Calculations with PBE in VASP 6.6.1 serve to find the biaxial strain in the (010) plane that brings the mean nearest-neighbour distance of Ti3GeO8 (Cmmm) to 1.9144 Å, to within 0.0030 Å. Calculations are available only at -2.4, -1.2, 0, +1.2 and +2.4 %, so the answer must be chosen from these settings.

The first run, at 0 %, gives 1.9395 Å. Because stretching a crystal usually moves its atoms apart, a value that is too high calls for a move to -1.2 %. That setting gives 1.9247 Å. A linear estimate places the target at about -2.0 %. At -2.4 %, the nearest available setting, the result is 1.9076 Å. Between the neighbouring settings -2.4 % and -1.2 % the result crosses 1.9144 Å, but no available setting lands within the tolerance. The closest is -2.4 %, at 1.9076 Å. A linear estimate puts the crossing at about -1.9 %.